## A target mean nearest-neighbour distance among crystals that contain sulfur

The candidates are 11 crystals that contain sulfur. The goal is a mean nearest-neighbour distance of 2.5731 Å, within 0.0100 Å. Each candidate is calculated separately with PBE+D3(BJ) in GPAW 26.7.0.

Each candidate's mean atomic mass is available before the search starts. The values are as follows.

```
candidate          mean atomic mass (u)
TiWTe2S2 (P-6m2)                     92
ZnS (wurtzite)                       49
BiSbS3 (Cm)                          85
NbWTeS3 (Pmm2)                       83
NbS2 (CdI2 type)                     52
TaSnSe2S2 (P2/m)                     87
Ti5Te4Se5S (P3m1)                    78
Ti2Pt3Se9S (P3m1)                    95
Zn2SeS (P6_3mc)                      60
Pt3Te2Se3S (P3m1)                   123
Bi4Se3S3 (C2/m)                     117
```

The choice of candidates is guided by earlier results for crystals that contain sulfur. In these, the mean nearest-neighbour distance is mostly larger when the mean atomic mass is higher.

1. Candidate one is Bi4Se3S3. It yields 2.8092 Å.
2. Since the value is too high, the next crystal needs a lower mean atomic mass. Ti5Te4Se5S has a mean atomic mass of 78 u. Its calculated value is 2.5764 Å.

The target of 2.5731 Å is met by this crystal. The search stops after two runs.